# Biaxial strain in the (0001) plane as a handle on the density of BiFeO3 (R3c)

The question here is which biaxial strain in the (0001) plane brings the density of BiFeO3 (R3c) to 8.270 g/cm³, with a tolerance of 0.020 g/cm³. The runs were done with HSE06 in the unnamed code. Runs are possible only at the following settings: -3, -2, -1 and 0 %.

At -3 %, the first result is 8.640 g/cm³. Because stretching a crystal usually lowers its density, a value that is too high calls for -1 % next. This run gives 8.402 g/cm³. From the last two runs, a linear estimate places the target at about +0.1 %. At 0 %, the nearest available setting, we obtain 8.276 g/cm³. The result lies within the tolerance, and the search is done after three runs.